The question is which thickness of a film with (100) faces gives Ti2AlCo4Ag (Cmmm) a mean nearest-neighbour distance of 2.4385 Å, within 0.0020 Å. It was answered by calculations with PET-OMat-S in UPET 0.3.1. Bear in mind that we can only look at 6, 9.1, 12.1 and 15.1 Å, since those are the settings for which runs can be done here.

The search begins at 15.1 Å, which gives 2.4796 Å. The first run sat at one end of the available settings and its value came out too high. That leaves only the settings on one side, so the next run uses 9.1 Å, which gives 2.4674 Å. The change went the right way but too little. Pushing on to 6 Å gives 2.4378 Å. That is close enough to the target of 2.4385 Å, and the search ends.